## Finding the biaxial strain in the (001) plane that gives Ag4Br3Cl (Pm-3m) a chosen band gap

For Ag4Br3Cl (Pm-3m), which biaxial strain in the (001) plane gives a band gap of 1.520 eV? Within 0.010 eV is close enough. Calculations with GFN1-xTB in tblite 0.8.0 will tell. The available settings are -2.4, -1.6, -0.8 and 0 %. No others can be run.

A first calculation at 0 % gives 1.654 eV.

The first setting was the outermost one available. Its value was too high. So the remaining choices all lie on one side. We try -1.6 % next and obtain 1.518 eV.

This is within the tolerance, so the search ends.

Between the runs, interpolation gives about -1.576 % for exactly 1.520 eV.